Search among crystals of space group P-3m1 that contain silver by density

This section searches 10 crystals of space group P-3m1 that contain silver for one with a density of 7.412 g/cm³, within 0.400 g/cm³, calculating one candidate at a time with EAM in LAMMPS.

Already available for all candidates is the mean atomic mass, listed here.

| candidate | mean atomic mass (u) |
|---|---|
| NiCu2Ag | 73.41 |
| Ag3Au | 130.15 |
| AlAg | 67.43 |
| Al3Ag2 | 59.34 |
| AgPt | 151.48 |
| CoAg | 83.40 |
| AgAu2 | 167.27 |
| Co3Ni2Ag | 67.01 |
| Cu2Ag | 78.32 |
| Ag5Pt | 122.41 |

Earlier results for crystals of space group P-3m1 that contain silver show that those with a higher mean atomic mass mostly also have a higher density. This guides the choice of candidates. For Cu2Ag, the first candidate, the result is 9.405 g/cm³. Too high. Moving to a lower mean atomic mass, the next choice is Co3Ni2Ag (67.01 u), which yields 9.046 g/cm³. Since the result is too high, the next candidate has a lower mean atomic mass. Al3Ag2, with 59.34 u, gives 5.102 g/cm³. No untried candidate has a mean atomic mass between 59.34 u and 67.01 u, which is where the results and the search rule place the wanted crystal. The search therefore stops here. Of the crystals computed, Co3Ni2Ag came closest, with 9.046 g/cm³.